### Which biaxial strain in the (010) plane gives CsRbBi2F8 (P2/m) the volume per atom we want?

We want to know at which biaxial strain in the (010) plane the volume per atom of CsRbBi2F8 (P2/m) comes to 19.11 Å³, allowing 0.02 Å³ either way. PBEsol calculations in the unnamed plane-wave code will tell us. The available runs cover -1, -0.5, 0, +0.5 and +1 %, and no other settings.

The calculation at 0 % comes out at 18.88 Å³. We move to +0.5 %, since the value so far is too low and stretching a crystal usually gives it more volume. This run gives 18.99 Å³. From a straight line through the last two points, the target should lie near +1.05 %. The closest setting we can use is +1 %, and there the result is 19.10 Å³. That is close enough to the target of 19.11 Å³, and we stop after three runs.